### Finding the biaxial strain in the (0001) plane that gives NaNdS2 (R-3m) a target maximum zone-centre phonon frequency without LO shift

The aim was a maximum zone-centre phonon frequency without LO shift of 258.7 cm⁻¹ for NaNdS2 (R-3m), to within 0.8 cm⁻¹, by adjusting the biaxial strain in the (0001) plane. The calculations used PET-OMat-S+D3(BJ) in UPET 0.3.1. Runs are possible at -1, -0.5, 0, +0.5 and +1 % and at no other settings.

At 0 %, the calculation gives 266.8 cm⁻¹. The value is above the target. Since one point does not indicate the direction, I tried +0.5 % next, which gave 262.3 cm⁻¹. Linearly, the target would be reached at about +0.90 %. The nearest setting available is +1 %, and it yields 258.7 cm⁻¹. That is close enough to the target of 258.7 cm⁻¹, and the search concludes after three runs.